Biaxial strain in the (100) plane as a route to a target effective hole mass in W4SeS7 (Cm)

The aim is to find the biaxial strain in the (100) plane at which W4SeS7 (Cm) has an effective hole mass of 0.82 mₑ, within 0.01 mₑ. Each run is an r2SCAN+D3(BJ) calculation in VASP 6.6.1. Only -3, -2, -1 and 0 % are possible as settings for the runs.

A first run at 0 % gives 0.67 mₑ.

An end setting was tried first, and the value it gave lies below the target. The remaining candidates are therefore all on one side. -1 % is next and yields 0.71 mₑ.

A straight line through the last two points crosses the target at about -3.8 %. Of the available settings, -3 % is nearest. It gives 0.82 mₑ.

This is within the tolerance. The search is complete.